# Finding the share of As replaced by P that gives CdAs2 (I4_122) the wanted formation energy

The goal is a formation energy of -0.003 eV/atom for CdAs2 (I4_122), with a tolerance of 0.004 eV/atom, and the setting we vary is the share of As replaced by P. Each run is a PET-OMat-S+D3(BJ) calculation in UPET. Runs exist for 0, 25, 50, 75 and 100 %. Those are the only settings we can pick from.

We start at 100 % and get -0.072 eV/atom. So the opening run was at the edge of the range, and it gave too low a value. There is no room to go further out, which means every remaining candidate is on one side. We take 50 % next and get -0.012 eV/atom. The last step helped but didn't get us there, so we push on to 25 %, which gives -0.001 eV/atom. So the result falls within the tolerance, and the search is finished after three runs.